The goal is a density of 2.529 g/cm³ for BPO4 (I222), with a tolerance of 0.007 g/cm³. We vary the strain along [100] under uniaxial stress and calculate each case with PBE+D3(BJ) in VASP 6.6.1. The choice is restricted. Runs are possible at -1.5, 0, +1.5 and +3 %, and not at values in between.

At 0 %, the starting point, the value comes out as 2.504 g/cm³.
Here the result is too low. Since stretching a crystal usually lowers its density, we can tell where to look rather than guess. The next run uses -1.5 %, and it yields 2.530 g/cm³.
That value is near enough to the target, so we stop after two runs.
The runs can also be interpolated. This gives about -1.44 % as the setting for exactly 2.529 g/cm³.